To find the pressure at which ZrTi2VSi4 (Pmm2) has a lattice parameter c of 4.41 Å (within 0.03 Å), I ran a series of PBEsol calculations with Quantum ESPRESSO 7.5. Only 0, 4, 8 and 16 GPa are available as settings for the runs.

The first run, at 4 GPa, gives 4.48 Å. Because pressure usually shortens the lattice parameters, a result that is too high points toward 8 GPa. Running that setting gives 4.41 Å. That falls within the tolerance, so no further runs are needed.